### Finding the number of layers at which VS2 (P6_3/mmc) reaches a given mean nearest-neighbour distance

Exercise: at which number of layers does the mean nearest-neighbour distance of VS2 (P6_3/mmc) reach 2.3470 Å, within 0.0004 Å? We answer this with PBE+D3(BJ) calculations in GPAW 26.7.0. Consider only 1, 2, 3 and 5 layers, since runs at any other setting are not possible here.

The run at 1 layer returns 2.3556 Å. At the outermost setting the value is too high. The remaining candidates all lie on one side, and the next is 2 layers. This run gives 2.3494 Å.

The value moved toward the target but did not reach it, so we continue to 3 layers. The result is 2.3482 Å. Right direction, too small a step. At 5 layers the calculation gives 2.3472 Å. The result is within the tolerance of the target value, so no further run is needed. The search took four runs.